The aim is to identify the biaxial strain in the (001) plane for which the in-plane stress of TiNiSi2 (P4/mmm) equals -2.046 GPa to within 0.400 GPa. This is addressed by calculations with UPET at the PET-OMat-S level. Only the settings -2, -1, +1 and +2 % could be sampled in the runs.

Starting at +2 %, the calculation yields 3.824 GPa. It is known that more stretching needs more tensile stress. With the value so far too high, +1 % was therefore calculated next, giving 2.011 GPa.

Assuming a linear dependence between the last two points, the target would be reached at about -1.2 %. At -1 %, the nearest setting available, -2.310 GPa is obtained. The result therefore agrees with the target of -2.046 GPa within the tolerance, so no further runs were made. In total, three runs were required.